Task: find the biaxial strain in the (001) plane at which the minimum direct gap of Al2AsP (Pmn2_1) reaches 1.97 eV, within 0.01 eV. Calculations with SCAN in VASP 6.6.1 answer this. Geometries were taken from PBEsol relaxations done before these calculations. The available settings are -0.8, 0, +0.8 and +1.6 %, and nothing in between can be run.

Starting at 0 % yields 2.00 eV. That is too high. One run cannot show which way to go, so a second one follows at +0.8 %. It gives 1.97 eV. Here the search ends, since the result is within the tolerance.